## Target band gap: a search among crystals that contain potassium

Among 17 crystals that contain potassium, we want one whose band gap is 2.62 eV, within 0.20 eV. The band gap is calculated for each candidate in turn, with PBEsol in SIESTA. All structures used here come from an earlier relaxation with r2SCAN.

We already have the mean atomic mass for all candidates, as shown in the table.

| candidate | structure | mean atomic mass (u) |
|---|---|---|
| K3Mg2CdF9 | P-3m1 | 29.95 |
| CsKTiAg2Te4 | Pma2 | 105.11 |
| KMnAgCl6 | P312 | 46.07 |
| K2NbBiO6 | Fm-3m | 47.61 |
| K3TaNb2O9 | Amm2 | 41.87 |
| K2PdCl4 | P4/mmm | 46.63 |
| KLaTi2O6 | P4/mmm | 36.97 |
| CsKAl2F8 | P-4m2 | 31.50 |
| K3NaCr2O8 | P-3m1 | 26.59 |
| K3SiH7 | P4/mbm | 13.86 |
| K3Ag3As2 | R-3m | 73.84 |
| KLiNb2O6 | R3m | 32.78 |
| KLaZr2O6 | P4/mmm | 45.64 |
| KLaHf2O6 | Amm2 | 63.10 |
| K2GaBO4 | F-43m | 27.84 |
| KLaHf2O6 | Fm-3m | 63.10 |
| KAlSnO4 | P31c | 35.54 |

For crystals that contain potassium, earlier results point to a trend: as the mean atomic mass goes up, the band gap mostly goes down. So a higher mean atomic mass suggests a smaller band gap, and we pick accordingly. First up is KLaTi2O6, with a band gap of 1.80 eV. Since the value is too low, we try K3NaCr2O8, which has a lower mean atomic mass of 26.59 u. Result: 2.94 eV. Linear estimate from the last two results: a mean atomic mass of about 29.50 u. Among the candidates left, K3Mg2CdF9 is closest (29.95 u) and gives 5.39 eV. The result for K3Mg2CdF9 goes the opposite way from what the rule of thumb suggests. Clearly more than mean atomic mass is at play here. We keep going. Since the value is too high, we try KAlSnO4, which has a higher mean atomic mass of 35.54 u. Result: 2.72 eV. That matches the target of 2.62 eV, and the search ends with this crystal.